# A search by Debye temperature among crystals that contain molybdenum

Among 12 crystals that contain molybdenum, we look for one that reaches a Debye temperature of 699 K, within 10 K, calculating each candidate with MACE-MPA-0 in MACE.

Earlier calculations provide the following values of the volume per atom for the candidates.

<table>
<tr><th>candidate</th><th>structure</th><th>volume per atom (Å³)</th></tr>
<tr><td>CrMo2N3</td><td>R-3c</td><td>9.44</td></tr>
<tr><td>ReMoB2</td><td>P2/c</td><td>10.20</td></tr>
<tr><td>CuPtMo6</td><td>Pm-3</td><td>15.45</td></tr>
<tr><td>WMoN2</td><td>P3m1</td><td>11.84</td></tr>
<tr><td>WMo</td><td>CsCl type</td><td>15.84</td></tr>
<tr><td>NbMoN2</td><td>Imm2</td><td>10.46</td></tr>
<tr><td>WMoSbAsP2</td><td>Cm</td><td>17.05</td></tr>
<tr><td>Ti3Al2Mo</td><td>P-3m1</td><td>15.83</td></tr>
<tr><td>ReMoSbS2</td><td>Pm</td><td>18.84</td></tr>
<tr><td>Mo6C5</td><td>C2/m</td><td>11.44</td></tr>
<tr><td>Al2FeCo4Mo</td><td>R-3m</td><td>12.08</td></tr>
<tr><td>MoTe2O9</td><td>Cmmm</td><td>15.12</td></tr>
</table>

Earlier results for crystals that contain molybdenum show that those with a larger volume per atom mostly have a lower Debye temperature, and this guides the choice of the next candidate.

The first candidate, Al2FeCo4Mo, gives 417 K. A smaller volume per atom should raise the value, so we try CrMo2N3 (9.44 Å³) and find 705 K. This value meets the target of 699 K, so the search has found its crystal.